This section describes a search for the biaxial strain in the (010) plane at which the calculated band gap of Y2GeSnO7 (Cm) equals 3.33 eV within 0.01 eV. All runs used PBE as implemented in CP2K. Runs are available at -2.25, -1.5, -0.75 and 0 % and at no other settings.

Starting at 0 %, we obtain 3.27 eV. An undershoot at the very first run, which used the outermost setting, leaves a single direction open. Moving one step in that direction, to −0.75 %, gives 3.31 eV. This moves towards the target but does not reach it. Continuing in the same direction to −2.25 % yields 3.35 eV. From the last two runs, a linear estimate puts the target at approximately −1.50 %. At −1.5 %, the closest available setting, the value is 3.33 eV. This meets the target within the tolerance, and the search is therefore complete.

The table below lists all the calculations described above in the order in which they were carried out.

```
strain (%)  band gap (eV)
0                    3.27
−0.75                3.31
−2.25                3.35
−1.5                 3.33
```